# Search among crystals that contain molybdenum for a crystal with a prescribed bulk modulus

Calculations with MACE at the MACE-MPA-0 level were carried out candidate by candidate to find which of 13 crystals that contain molybdenum has a bulk modulus of 332 GPa within 6 GPa. The following table collects the volumes per atom of the candidates, which are known from earlier calculations.

```
candidate  structure  volume per atom (Å³)
W3MoSi8         Cmmm                 13.52
TaNbMo2         Cmm2                 16.95
Ta2WMoSi8       C222                 13.87
WMoB4          P-3m1                  9.30
WMo3Si8         Immm                 13.56
FeMoB          P-62m                 10.25
MoSb       CsCl type                 18.10
Ti3Al8Mo        Amm2                 15.58
TiAl2Mo         Pmmm                 15.50
TaW2MoN4       P-3m1                 10.24
TiNbMo2         Imm2                 16.39
TaMo7           C2/m                 16.00
TaCuWMo3         R3m                 15.78
```

Earlier results for crystals that contain molybdenum show that those with a larger volume per atom mostly have a lower bulk modulus. This guides the choice among the candidates.

1. A first calculation for TaCuWMo3 gives 243 GPa.
2. Since the result falls short of the target, we moved to a smaller volume per atom and calculated W3MoSi8 (13.52 Å³), obtaining 294 GPa.
3. The value lies below the target, and the next candidate, FeMoB, has a smaller volume per atom of 10.25 Å³. It yields 262 GPa.
4. This result for FeMoB goes against the rule of thumb, moving away from the target, and so the volume per atom cannot be all that matters. With the result below the target, we turned to WMoB4, whose volume per atom of 9.30 Å³ is smaller, and found 331 GPa.

This matches the target of 332 GPa within the tolerance, so this crystal is the one in question.